Calculations with PBEsol in CP2K are used to find, among 15 crystals of three elements, one whose band gap is 4.25 eV within 0.20 eV. Candidates are taken one at a time. Earlier calculations provide the formation energy of every candidate, as listed in the following table.

| candidate | structure | formation energy (eV/atom) |
|---|---|---|
| B2BiAs | P-4m2 | 0.535 |
| HfSi3O8 | C2/m | -2.868 |
| Nb2PbO6 | P-31m | -2.410 |
| ZrCdCu2 | Heusler | -0.195 |
| Pt8SiGe3 | Pmm2 | -0.283 |
| Zr2Ta5C7 | C2/m | -0.820 |
| Rb2K3Cl5 | C2/m | -1.994 |
| CoNiSe2 | P-3m1 | -0.202 |
| SrTeO3 | P2_1/m | -1.833 |
| Sc2Si2O7 | C2/m | -3.224 |
| Hf2SiN4 | Pm | -1.368 |
| HfSiO4 | P-4m2 | -2.783 |
| NaCoO2 | R-3m | -1.358 |
| HfMoO5 | Pm | -2.538 |
| ZnCdTe2 | R3m | -0.351 |

The choice is guided by earlier results for crystals of three elements: within that group, those with a higher formation energy mostly show a smaller band gap.

The search starts with B2BiAs, which gives 0.31 eV. This is too low, so the next candidate has a lower formation energy: Nb2PbO6, with -2.410 eV/atom. It gives 1.93 eV. The result is below the target, which points to a crystal with a lower formation energy. Sc2Si2O7, whose formation energy is -3.224 eV/atom, gives 4.39 eV. The search therefore ends here, after three runs, with this crystal as the answer.